Searching crystals of space group P-42m for a target maximum zone-centre phonon frequency without LO shift

The aim is to find, among 10 crystals of space group P-42m, one whose maximum zone-centre phonon frequency without LO shift is 619 cm⁻¹ to within 10 cm⁻¹. Each candidate is calculated in turn with PBEsol, using the unnamed plane-wave code. We already have the bulk modulus for all candidates from earlier calculations. Here they are:

```
candidate   bulk modulus (GPa)
LiTaCu2Se4               23.09
ScAl2InN4               167.59
Al2CdTe4                 33.45
Si14GeSn                 87.38
Si14SnC                  96.63
Sc2Ga5InN8              166.88
LiTaCu2Te4               20.16
Si14SnPb                 82.07
LiTaCu2S4                26.40
YAl2InN4                155.37
```

To pick the next candidate, it helps that in earlier results for crystals of space group P-42m, those with a higher bulk modulus mostly had a higher maximum zone-centre phonon frequency without LO shift.

We start with Sc2Ga5InN8, which gives a maximum zone-centre phonon frequency without LO shift of 692 cm⁻¹.

The result is too high, so the next bulk modulus should be lower. YAl2InN4 has 155.37 GPa. It gives 656 cm⁻¹.

Being too high, this points towards a lower bulk modulus. The candidate Si14SnC, with a bulk modulus of 96.63 GPa, gives 616 cm⁻¹.

That fits the target of 619 cm⁻¹, so this crystal is the answer.